# Finding the pressure at which ZnSe (zinc blende) reaches a target minimum direct gap

Calculations with PBEsol+D3 in PySCF 2.15.1 were used to determine the pressure at which ZnSe (zinc blende) attains a minimum direct gap of 1.23 eV, within 0.01 eV. All calculations were performed on structures relaxed beforehand with PBEsol. Within this study, runs can be made at 0, 0.5, 1 and 2 GPa and at no other setting.

We started at 0 GPa, which gives 1.20 eV. 1 GPa was tried next, because the first run, made at the end of the range of settings, gave a value that was too low and left candidates on one side only. It gave 1.26 eV. The linear estimate from the last two runs is about 0.50 GPa. Choosing the nearest setting, 0.5 GPa, gives 1.23 eV. No further settings were tried, as this value falls within the tolerance. The search thus required three runs.